Among 11 sulfur vacancies in crystals that contain sulfur, one with a defect formation energy of 3.827 eV is wanted. Results within 0.080 eV count as a match. The defect formation energy comes from PBE+D3(BJ) calculations in VASP 6.6.1, done for one candidate after another. The next table shows one value per candidate. It is the maximum shift of a host atom, taken from earlier calculations.

| candidate | crystal structure | defect | max. shift of a host atom (Å) |
|---|---|---|---|
| Mo2SeS3 | P-3m1 | S vacancy (site 1 of 3), cell of 35 atoms | 0.08 |
| ZrHf3Se3S5 | Pm | S vacancy (site 4 of 5), cell of 35 atoms | 0.37 |
| NbWMo2S8 | P3m1 | S vacancy (site 6 of 8), cell of 35 atoms | 0.08 |
| ZrHfSe2S2 | P-3m1 | S vacancy, cell of 23 atoms | 0.08 |
| NbSeS | P-6m2 | S vacancy, cell of 23 atoms | 0.45 |
| Mo2Se3S | P3m1 | S vacancy, cell of 23 atoms | 0.04 |
| TaW3Se4S4 | P3m1 | S vacancy (site 3 of 4), cell of 35 atoms | 0.03 |
| TaS2 | R-3m | S vacancy (site 1 of 2), cell of 23 atoms | 0.08 |
| Zr2SeS3 | P-3m1 | S vacancy (site 2 of 3), cell of 35 atoms | 0.35 |
| ZrSn3S8 | C2/m | S vacancy (site 1 of 4), cell of 23 atoms | 0.63 |
| SiSnSe2S2 | Pm | S vacancy (next to 2 Si and 1 Sn), cell of 23 atoms | 1.32 |

Earlier results for sulfur vacancies in crystals that contain sulfur show a trend. Those with a larger maximum shift of a host atom mostly have a lower defect formation energy. We use this to guide the choice.

I started with the S vacancy in NbSeS. The calculation gives 2.820 eV. The value lies below the target. A crystal with a smaller maximum shift of a host atom is therefore next. This is the S vacancy in TaW3Se4S4, at 0.03 Å. The result is 3.771 eV. The target of 3.827 eV is met within the tolerance. The search over crystals took two runs.